Among 16 crystals that contain sulfur, we seek one whose density is 4.270 g/cm³, to within 0.100 g/cm³. Runs in SevenNet 0.13.0 with SevenNet-l3i5 give the density candidate by candidate. The mean atomic mass of every candidate is already known:

| candidate | structure | mean atomic mass (u) |
|---|---|---|
| CdZnS2 | R3m | 60 |
| LaCeTa2SeS | P4mm | 125 |
| EuPbS2 | R-3m | 106 |
| Ca2Zr2Se5S | Amm2 | 69 |
| TiSn3Se2S6 | C2 | 63 |
| NaYS2 | R-3m | 44 |
| Cu2SnS3 | Imm2 | 57 |
| AlAgTeS | P1 | 74 |
| Cd4TeSeS2 | P3m1 | 90 |
| Zn3CdTe2SeS | Amm2 | 84 |
| La2ScS3 | Immm | 70 |
| AlGa3TeSeS2 | P1 | 63 |
| In2S3 | R-3c | 65 |
| Zn2AlInP2S2 | R3m | 50 |
| Zr4SeS7 | R3m | 56 |
| Mg2Hg3S5 | Imm2 | 81 |

For crystals that contain sulfur, earlier results link a higher mean atomic mass to a higher density in most cases. The search uses this to pick candidates.

The search begins with Cd4TeSeS2, whose density is 5.069 g/cm³. The result exceeds the target. We move to a lower mean atomic mass and pick AlAgTeS (74 u), which gives 4.653 g/cm³. A linear estimate points to a mean atomic mass of roughly 59 u. The closest remaining candidate is CdZnS2, with 60 u. It yields 4.349 g/cm³. The value falls within the tolerance, which makes this the crystal the search looks for.